A target mean nearest-neighbour distance among crystals that contain hafnium

Which of 11 crystals that contain hafnium has a mean nearest-neighbour distance of 2.7443 Å, within 0.0200 Å? I calculate the mean nearest-neighbour distance with PET-OMat-S in UPET, one candidate at a time.

The following list shows the mean atomic mass of all candidates, which is available before the search begins.

\begin{tabular}{lrr}
\hline
candidate & structure & mean atomic mass (u) \\
\hline
ZrHf6TiN8 & Fm-3m & 83 \\
HfMoN2 & P312 & 76 \\
HfTiCu2Ge2 & I4mm & 83 \\
SrCaZrHfO6 & F-43m & 49 \\
HfTi5Ge4 & P4/m & 71 \\
HfVN2 & P4/mmm & 64 \\
ZrHfV2Si4 & Pm & 60 \\
HfTi5Si4 & P4/m & 53 \\
Hf2Sb & P4/nmm & 160 \\
Hf3Ni2Si3 & Cmcm & 92 \\
Zr3Hf5S4 & Cm & 108 \\
\hline
\end{tabular}

Among crystals that contain hafnium, a higher mean atomic mass mostly goes with a larger mean nearest-neighbour distance, as earlier results show. This tells me which candidate to try. My first calculation is for ZrHf6TiN8, and it gives 2.2377 Å. The value falls short of the target, so I move to Hf2Sb, whose mean atomic mass of 160 u is higher. The calculation gives 2.9103 Å. Too high, so the next candidate should have a lower mean atomic mass. I pick Zr3Hf5S4, with 108 u, which gives 2.6403 Å. The search ends without a match. The rule that guided it, together with the results so far, places the wanted mean atomic mass between 108 u and 160 u, and I have no untried candidate in that interval. Of the crystals I computed, Zr3Hf5S4 came closest at 2.6403 Å.